**Selecting from crystals that contain scandium by effective electron mass**

Find which of 11 crystals that contain scandium has an effective electron mass within 0.1 mₑ of 8.0 mₑ. Each candidate is calculated in turn, using LDA in VASP 6.6.1. All structures were first relaxed using r2SCAN. The following table lists the band gap for each candidate, taken from earlier calculations.

| candidate | structure | band gap (eV) |
|---|---|---|
| SrSc2TiO6 | R32 | 2.2 |
| Y2ScCu2AgO6 | C2 | 2.4 |
| Ba4Y2ScSbSe10 | Cm | 1.0 |
| ScInW2O8 | P-3m1 | 3.3 |
| NaScF4 | P-6 | 5.9 |
| ScGa5N6 | P3m1 | 2.1 |
| ScIn3O6 | R3 | 2.1 |
| Sc2SnPbO6 | R3 | 2.3 |
| ScAlSnPbO6 | R3 | 2.2 |
| ScGe3H3O6 | R3m | 1.8 |
| ScTaO4 | P2_1 | 3.1 |

Among crystals that contain scandium, a larger band gap has mostly gone with a larger effective electron mass in earlier results, and we use this to choose.

The calculation for Ba4Y2ScSbSe10, taken first, gives 0.5 mₑ. Too low, so NaScF4 is tried next, with its larger band gap of 5.9 eV. Result: 8.1 mₑ. This crystal therefore meets the requirement, which ends the search.